For NiPd2IrGe2 (P-4m2) we set out to find the strain along [001] under uniaxial stress at which its uniaxial stress reaches -2.13 GPa, within 0.40 GPa, by calculation with PET-MAD-S 1.6 in UPET. The set of settings we were able to run comprises -1.6, -0.8, +0.8 and +1.6 % and nothing else.

At +0.8 %, the first calculation returned 1.95 GPa. Since more stretching needs more tensile stress, and the value found so far was too high, the search shifted to -0.8 %, where the result was -1.89 GPa. Since this is within the tolerance, the search was complete.